The aim is to find the biaxial strain in the (100) plane that brings the density of ZrTiN2 (P4/mmm) to 6.291 g/cm³, within a tolerance of 0.010 g/cm³. The calculations are carried out with r2SCAN in the unnamed code. It should be recorded that runs were possible at 0, +0.75, +1.5 and +2.25 % and at no other settings.

The series began at +2.25 %, with a result of 6.161 g/cm³.

Given that stretching a crystal usually lowers its density, a value that is too low indicates on which side the next setting should lie. Accordingly, +0.75 % was chosen and gave 6.288 g/cm³. This result falls within the accepted tolerance around the target of 6.291 g/cm³. No further setting was tested.